**Strain along [100] under uniaxial stress as a control on the density of Ba2ZrHfO6 (P4/mmm)**

My aim in this section is to find the strain along [100] under uniaxial stress at which Ba2ZrHfO6 (P4/mmm) attains a density of 6.98 g/cm³, to within 0.01 g/cm³. The calculations were done with PET-OMat-S, using UPET 0.3.1. Calculations are available only at the following settings: 0, +1.5, +3 and +4.5 %.

I started the search at 0 %, where the value comes out as 7.09 g/cm³. The value so far is too high. Since stretching a crystal usually lowers its density, I move to +3 %, which gives 6.98 g/cm³. With this result inside the tolerance, no further runs are needed. The search took two runs.